# Control of the band gap of AlGa2In3P6 (P31m) by the biaxial strain in the (0001) plane

Calculations with optB86b-vdW in VASP 6.6.1 locate the biaxial strain in the (0001) plane at which the band gap of AlGa2In3P6 (P31m) comes to 1.07 eV, accepting a deviation of 0.01 eV. We use crystal structures that were previously relaxed with PBEsol. We compute this quantity only at -2, -1, 0, +1 and +2 %.

We start at 0 % and obtain 1.00 eV. This is too low, and a single run does not show which way to go, so we add a second run at −1 %, which gives 1.05 eV.

Moving further, to −2 %, gives 1.07 eV, as the previous step went the right way but stopped short of the target. With this value inside the tolerance around the target of 1.07 eV, the search concludes.